Finding the share of Mg replaced by Zn at which Mg2Si (antifluorite) reaches a target lattice parameter a

We want to know at which share of Mg replaced by Zn the lattice parameter a of Mg2Si (antifluorite) comes to 5.806 Å, allowing 0.020 Å either way. PBEsol calculations in the unnamed plane-wave code will tell us. You can only run the calculation at the following settings: 0, 25, 50, 87.5 and 100 %.

Our first run is at 50 %. The result is 6.042 Å. This value is above the target. With only one point, the direction is not yet clear, so we try 87.5 % next and get 5.876 Å.

The result moved the right way without reaching the target. A run further on, at 100 %, gives 5.814 Å. We are within the tolerance now, so the search stops here after three runs.

Here are all of these runs together, in the order we carried them out.

```
share replaced (%)  a (Å)
50                  6.042
87.5                5.876
100                 5.814
```